## YScInN3 (P3m1): finding the shear strain between [11-20] and [1-100] that gives the wanted band gap

To find the shear strain between [11-20] and [1-100] at which the band gap of YScInN3 (P3m1) comes to 1.149 eV, give or take 0.008 eV, I did a series of PBE runs in ABINIT. Runs are possible at 0, +1.5, +3 and +4.5 % and at no other settings.

The first run, at 0 %, gives 1.203 eV. The next run uses +3 % and gives 1.097 eV. I chose it because the first run, made at the extreme setting, gave a result that was too high, so only settings on one side were left. By a straight line through the two latest results the target lies at about +1.5 %. At +1.5 %, the closest available, I get 1.150 eV. This meets the target of 1.149 eV within the tolerance, and I stopped after three runs.

The table below lists every run from this page in the order they were done.

| strain (%) | band gap (eV) |
|---|---|
| 0 | 1.203 |
| 3 | 1.097 |
| 1.5 | 1.150 |